**Tuning AlSiCN (P3m1) to a target longitudinal speed of sound by way of the share of Al replaced by In**

Goal: find the share of Al replaced by In at which the longitudinal speed of sound of AlSiCN (P3m1) reaches 9.84 km/s, within 0.20 km/s. Calculations with r2SCAN in VASP answer this. Calculations are available at 0, 33.3, 66.7 and 100 % and at no other settings.

Run one is at 100 % and gives 7.54 km/s. The first run used an extreme setting and gave a value that is too low, so only settings on one side remain. Next is 66.7 %, which gives 8.46 km/s.

Right direction, but too short a step. Going further, to 33.3 %, gives 9.72 km/s. This is within the tolerance, so the search ends.